### Screening of films that contain arsenic for a target ionisation energy

One of 11 films that contain arsenic is to be identified whose ionisation energy comes to 5.5 eV, within 0.1 eV. The candidates are calculated in turn with r2SCAN in the unnamed plane-wave code.

The mean nearest-neighbour distance of each candidate is known from earlier calculations and is listed in the following table.

```
candidate             crystal structure    film  mean nearest-neighbour distance (Å)
CdPbAsP(010)                         Cc  12.9 Å                               2.5934
Ga2In3As5(100)                     Imm2   4.2 Å                               2.4781
KAg2AsO4(100)                     I-42m   5.9 Å                               1.9498
Al3In3Sb2AsP3(10-10)               P31m  18.9 Å                               2.4986
Cs4CdAsP(11-20)                     R3m  12.4 Å                               3.0678
Rb3As(0001)                    P6_3/mmc  10.9 Å                               3.5619
Al3InSb3As(11-20)                   R3m  13.0 Å                               2.5846
GaInAsP(010)                         Cm   4.1 Å                               2.3702
CoAs2O6(10-11)                    P-31m   6.1 Å                               1.7991
ZnInAsTe(11-20)                     R3m   8.6 Å                               2.5226
GaInSbAs(11-20)                     R3m   8.6 Å                               2.5692
```

Among films that contain arsenic, a larger mean nearest-neighbour distance has mostly gone with a lower ionisation energy in earlier results, and the choice is made accordingly.

Starting with ZnInAsTe(11-20), one obtains 5.3 eV.

Being below the target, the result points to a crystal with a smaller mean nearest-neighbour distance. For Al3In3Sb2AsP3(10-10), with 2.4986 Å, the calculation gives 4.6 eV.

The result for Al3In3Sb2AsP3(10-10) moved away from the target, contrary to the rule of thumb, so the mean nearest-neighbour distance alone does not determine the outcome. The search continues. Being below the target, the result points to a crystal with a smaller mean nearest-neighbour distance. For KAg2AsO4(100), with 1.9498 Å, the calculation gives 5.5 eV.

Since this crystal matches the target of 5.5 eV, the search concludes with it.